Screening crystals of three elements for a target Debye temperature

Calculations with r2SCAN in the unnamed code are run on 13 crystals of three elements in turn. The aim is a Debye temperature of 477.41 K. The tolerance is 20.00 K.

The table below gives the known mean atomic mass of each candidate.

| candidate | structure | mean atomic mass (u) |
|---|---|---|
| ZrV3N4 | Pm-3m | 37.5 |
| SrTiO3 | cubic perovskite | 36.7 |
| Lu3InN4 | I4/mmm | 87.0 |
| AlCuPt2 | I-4m2 | 120.2 |
| Al3GaP4 | Pm | 34.3 |
| RbKBr2 | P4/mmm | 71.1 |
| TiNbCu2 | Pmmm | 67.0 |
| KTiS2 | P-3m1 | 37.8 |
| GaNiCu | P3m1 | 64.0 |
| Hf2PC | P-3m1 | 100.0 |
| TiSiC2 | P3m1 | 25.0 |
| NaMgF3 | cubic perovskite | 20.9 |
| MgZnO2 | Cmmm | 30.4 |

Earlier results cover crystals of three elements. They show that a higher mean atomic mass mostly comes with a lower Debye temperature. The workflow uses this to pick candidates.

The first candidate is ZrV3N4. Its Debye temperature comes out as 805.36 K. The value exceeds the target. A crystal with a higher mean atomic mass is chosen next: Lu3InN4, at 87.0 u. It gives 484.73 K. This crystal meets the tolerance. The search among candidates is complete.